# Selecting crystals that contain lanthanum by minimum direct gap

For 10 crystals that contain lanthanum, the question is which one has a minimum direct gap of 0.55 eV within 0.10 eV. Runs use LDA with Quantum ESPRESSO, one crystal at a time. The geometries were relaxed with r2SCAN prior to these calculations. Each candidate with its known mean atomic mass:

```
candidate           mean atomic mass (u)
LaScB2O6 (R-3)                      30.1
LaAlO3 (R-3c)                       42.8
La2BeSb2Te (P-6m2)                 109.7
LaNbO4 (I4_1/a)                     49.3
LaVO4 (I4_1/amd)                    42.3
La2YAlO6 (R-3)                      49.0
La2BeSb2S (P-6m2)                   93.7
LaAlO3 (Imma)                       42.8
LaYAl2O6 (I-42m)                    37.8
LaNbSe4 (I4_1/a)                    91.3
```

In earlier results for crystals that contain lanthanum, those whose mean atomic mass is higher mostly have a smaller minimum direct gap. The selection follows this rule, restricted to crystals that contain lanthanum.

1. The first candidate is LaYAl2O6, with a minimum direct gap of 3.57 eV.
2. Above target, so a higher mean atomic mass is needed. LaNbSe4, at 91.3 u, gives 0.75 eV.
3. A linear estimate through the last two points gives a mean atomic mass of about 95.1 u, so La2BeSb2S, at 93.7 u, is next. It yields 0.43 eV.

The search did not find the wanted crystal. Its mean atomic mass should fall between 91.3 u and 93.7 u, going by the rule followed and the results from three runs. No candidate left untried lies in that interval. The closest result was for La2BeSb2S, with 0.43 eV.